# Looking through crystals of space group C2/c that contain oxygen for a given minimum direct gap

Out of 10 crystals of space group C2/c that contain oxygen, we look for one with a minimum direct gap of 2.9 eV, within 0.1 eV, and compute the minimum direct gap one candidate at a time with LAK in VASP 6.6.1. The structures we start from come out of an earlier relaxation with PBEsol, not with the method used here.

For each candidate, the mean atomic mass is already known. Here it is:

```
candidate  mean atomic mass (u)
Sr2TeO5                    47.9
CsSbO2                     71.7
SbO2                       51.3
MgSiO3                     20.1
Ba2TeO5                    60.3
Pb2TeO5                    77.7
Ag2GeO2                    64.1
MgTiO3                     24.0
Ca2TeO5                    36.0
MgGeO3                     29.0
```

Earlier results for crystals of space group C2/c that contain oxygen show that those with a higher mean atomic mass mostly have a smaller minimum direct gap. We use that to pick which candidate to try.

1. We try MgGeO3 first and find 3.7 eV.
2. The result is above the target, so we go for a higher mean atomic mass. With SbO2, at 51.3 u, we get 3.0 eV.

That is the one we want, so we stop the search after two runs.